This section locates, by HSE06 calculations in VASP, the shear strain between [100] and [010] for which the minimum direct gap of GaCuAsBr (I2_12_12_1) equals 1.17 eV within 0.01 eV. The calculations start from structures previously relaxed with PBE. Calculations are available only at 0, +1.12, +2.25 and +3.38 %.

At +2.25 %, the first calculation yields 1.13 eV.

The value is too low. One run cannot indicate the direction, so we add a second run at +3.38 %, which gives 1.09 eV.

A straight line through the last two runs reaches the target at about +1.1 %. The nearest available setting, +1.12 %, gives 1.17 eV.

With this, the search for 1.17 eV is complete after three runs.